The task is to find, among 8 crystals that contain gallium, one with a volume per atom of 22.0 Å³ ± 0.5 Å³. Candidates are calculated one by one with r2SCAN+D3(BJ) in the unnamed plane-wave code.

The candidates and their known mean atomic mass are as follows:

<table>
<tr><th>candidate</th><th>mean atomic mass (u)</th></tr>
<tr><td>Ga8Se5S3 (P3m1)</td><td>66</td></tr>
<tr><td>Ga3In5 (Fmmm)</td><td>98</td></tr>
<tr><td>Li3AlGa2O6 (Cm)</td><td>24</td></tr>
<tr><td>Ga7In (I4/mmm)</td><td>75</td></tr>
<tr><td>GaSe (P6_3mc)</td><td>74</td></tr>
<tr><td>Ga3BSb2N2 (Pm)</td><td>61</td></tr>
<tr><td>GaIn (Cmmm)</td><td>92</td></tr>
<tr><td>InGaZnO4 (R3m)</td><td>45</td></tr>
</table>

Earlier results for crystals that contain gallium show that a higher mean atomic mass mostly goes with a larger volume per atom. This guides the choice among the candidates. Ga3BSb2N2 goes first and gives 16.8 Å³. That is too low. The next candidate has a higher mean atomic mass. It is Ga7In, at 75 u, and it gives 18.6 Å³. The value is too low. So the next pick is GaIn, whose mean atomic mass is higher, at 92 u. It gives 21.7 Å³. This is the crystal that was sought. The search ends.